**Identification of a crystal with a given shear modulus from among crystals that contain gallium**

Using MACE-MPA-0 in MACE, the shear modulus is calculated for one candidate after another, in order to find which of 9 crystals that contain gallium reaches 39 GPa within 2 GPa.

For each candidate, the volume per atom has already been calculated. The values are as follows.

| candidate | structure | volume per atom (Å³) |
|---|---|---|
| Ga3InAs4 | Pm-3m | 20.270 |
| AlGa2As2P | Pm | 22.597 |
| GaIn2Sb3 | Imm2 | 33.863 |
| ScHf3Al2Ga2 | C2/m | 18.518 |
| GaInS3 | R3c | 20.816 |
| Al3Ga3As4P2 | Pmn2_1 | 22.561 |
| Mn3Ga2Co6Si | I4/mmm | 11.559 |
| Ga2CoIr | P4/mmm | 13.314 |
| Ga3Sb2As | I-4m2 | 27.747 |

Among crystals that contain gallium, the shear modulus has in earlier results mostly fallen as the volume per atom rises, and the search is guided accordingly.

Starting with ScHf3Al2Ga2, the calculated shear modulus is 61 GPa.

The result lies above the target. The next choice is therefore AlGa2As2P, whose volume per atom of 22.597 Å³ is larger. Its result is 38 GPa.

The result matches the target of 39 GPa within the tolerance, so this crystal is the one looked for, found after two runs.